Calculations with GPAW at the LDA level were used to find the biaxial strain in the (0001) plane for which the band gap of Al3SbAs2 (P3m1) lies within 0.008 eV of 0.432 eV. Only a fixed set of settings could be run, namely -1, -0.5, 0, +0.5 and +1 %.

I began at -1 %, which gave 0.507 eV. Since the first result, taken at the outermost setting, was too high, only one direction was left to explore. The next run used 0 % and returned 0.427 eV. This falls within the tolerance, and the search was complete.